# Matching a target bulk modulus within a set of crystals that contain tantalum

We searched 13 crystals that contain tantalum for a bulk modulus of 275.97 GPa (within 10.00 GPa). The bulk modulus of each candidate was computed in turn with PET-OMat-S in UPET.

For reference, the table below lists the formation energy of each candidate, taken from earlier calculations.

```
candidate,formation energy (eV/atom)
TaWMoN3 (R3),-0.64
TiTaN2 (P-3m1),-1.24
TaSi4Ge5 (Cm),0.29
Hf2Ta3CN4 (Cm),-1.21
TaW2CN2 (P3m1),-0.48
ZrTa5NiGe2 (Amm2),-0.28
TaCu (CsCl type),0.19
TaSi5SnC5 (P3),0.38
TaNb (P4/nmm),0.00
TaMo2CN2 (P3m1),-0.55
TaNb3Co8 (R3m),-0.17
TaInAs (C2),0.06
TaNbN (P4/nmm),-0.72
```

In earlier results for crystals that contain tantalum, candidates with a higher formation energy mostly had a lower bulk modulus, so we let the formation energy steer the search.

For TaCu, the first candidate, we obtain 185.16 GPa. The value lies below the target, so we move to ZrTa5NiGe2, whose lower formation energy of -0.28 eV/atom should help. It gives 180.60 GPa. Against expectation, the value for ZrTa5NiGe2 moved away from the target, so the formation energy is only part of the picture. We continue nonetheless. To bring the result up, we pick a crystal with a lower formation energy, namely TaNbN (-0.72 eV/atom), and obtain 248.23 GPa. Being below the target, this calls for a candidate with a lower formation energy. Hf2Ta3CN4, at -1.21 eV/atom, gives 273.28 GPa. That result lies within the tolerance, which makes this crystal the one sought. The search took four runs in total.